**Mean nearest-neighbour distance of ReO3 (ReO3 type) as a function of pressure**

For ReO3 (ReO3 type), the pressure is adjusted until the calculated mean nearest-neighbour distance lies within 0.002 Å of 1.847 Å. All runs use optB88-vdW in CP2K. Runs can be performed at 0, 5, 10 and 15 GPa, and at no other setting.

The search begins at 0 GPa, where the value obtained is 1.881 Å.

The setting 5 GPa is chosen next, since the value so far is too high and pressure usually brings the atoms closer together. The calculation at 5 GPa gives 1.868 Å.

Assuming a straight line through the last two results, the target lies near 13.1 GPa. The run is made at the closest available setting, 15 GPa, and gives 1.847 Å.

The deviation from 1.847 Å is within the tolerance. The search is complete after three runs.